Exercise: which of 9 crystals of space group F-43m that contain oxygen has a density of 4.239 g/cm³, within 0.080 g/cm³? The density is calculated with r2SCAN in VASP, one candidate at a time. The mean atomic mass is known in advance for each crystal. Here are the values.

| candidate | mean atomic mass (u) |
|---|---|
| KSrZrNbO6 | 40.7 |
| Mg4SiSnO8 | 26.6 |
| In5CuO8 | 54.7 |
| KBaTiNbO6 | 41.3 |
| BaSrHfPbO6 | 70.7 |
| KCaNbWO6 | 45.2 |
| NaLaHfSnO6 | 55.5 |
| SrCaHfSnO6 | 52.1 |
| BaSrZrPbO6 | 61.9 |

For crystals of space group F-43m that contain oxygen, earlier results link the two properties: a higher mean atomic mass mostly comes with a higher density. This tells us which candidate to try. We start with KCaNbWO6. The result is 6.005 g/cm³. The value exceeds the target. Next is KSrZrNbO6, with a lower mean atomic mass, namely 40.7 u. The calculation gives 4.984 g/cm³. The value is above the target. The next candidate should have a lower mean atomic mass. We take Mg4SiSnO8, whose mean atomic mass is 26.6 u. The result is 4.262 g/cm³. The search ends here, since this crystal is the one we looked for.